**Target volume per atom for Hg4Te3Se (P-43m): search over strain along [111] under uniaxial stress**

At which strain along [111] under uniaxial stress does the volume per atom of Hg4Te3Se (P-43m) reach 35.34 Å³, within 0.03 Å³? Calculations with PBE in VASP answer this. Calculations can be run at -3.6, -2.4, -1.2 and 0 % and at no other settings.

The first run, at -2.4 %, gives 34.95 Å³. It is known that stretching a crystal usually gives it more volume. As the value so far is too low, 0 % is chosen next and yields 35.32 Å³. This is within the tolerance, so the search ends.